The question is which biaxial strain in the (111) plane gives CsSnBr3 (cubic perovskite) a mean nearest-neighbour distance of 3.0982 Å, to within 0.0010 Å. I answered it with PBEsol calculations in the unnamed plane-wave code. Runs are only available at -1.2, 0, +1.2 and +2.4 %.

Starting at +2.4 %: 3.1191 Å. The value is too high, and since stretching a crystal usually moves its atoms apart, the next run uses +1.2 %. It gives 3.1162 Å. Correct direction, too small a step. Next run at 0 %: 3.1147 Å. Not far enough yet. Going further, to -1.2 %, gives 3.0988 Å. That meets the target of 3.0982 Å within the tolerance, so no further runs are needed.